The question is at which biaxial strain in the (0001) plane the density of WMoN2 (P-3m1) reaches 12.38 g/cm³, within 0.03 g/cm³. This is answered by calculations with PBE in VASP. Calculations can be carried out at 0, +1, +2 and +3 % only.

A first calculation was made at 0 %, giving 12.57 g/cm³. The value so far is too high. Since stretching a crystal usually lowers its density, the next run uses +1 %, which gives 12.40 g/cm³. That lies within the tolerance, and no further runs were needed.